## Screening crystals that contain calcium for a target formation energy

Of 12 crystals that contain calcium, which reaches a formation energy of -2.066 eV/atom (tolerance 0.070 eV/atom)? Each candidate is calculated in turn with MACE-MPA-0 in MACE 0.3.16. Candidates and their mean nearest-neighbour distance from prior calculations:

```
candidate            mean nearest-neighbour distance (Å)
BaCa3O (Pm-3m)                                    2.8784
BaCa2PbS (P4/mmm)                                 3.0121
CaTl3 (Cu3Au type)                                3.4505
CaLiNbSnO6 (F-43m)                                2.1654
CaPd4O8 (R-3m)                                    2.0997
CaCo2Ge2 (I4/mmm)                                 2.4937
CaLa2CdAg4 (P4/mmm)                               3.2144
CaPbO3 (I4/mcm)                                   2.2282
CaAlNO (Pmc2_1)                                   1.9602
Ca2Si2AsP2Br3 (Cm)                                2.5221
CaLiPb2 (F-43m)                                   3.3520
CaCdC2O6 (R-3)                                    1.5114
```

Guide for the search: in crystals that contain calcium, earlier results pair a larger mean nearest-neighbour distance mostly with a higher formation energy.

1. First candidate: CaLa2CdAg4, with a formation energy of -0.295 eV/atom.
2. The result is too high. The next candidate is CaAlNO, with a smaller mean nearest-neighbour distance of 1.9602 Å. It gives -2.087 eV/atom.

That matches the target within tolerance. The search ends with this crystal.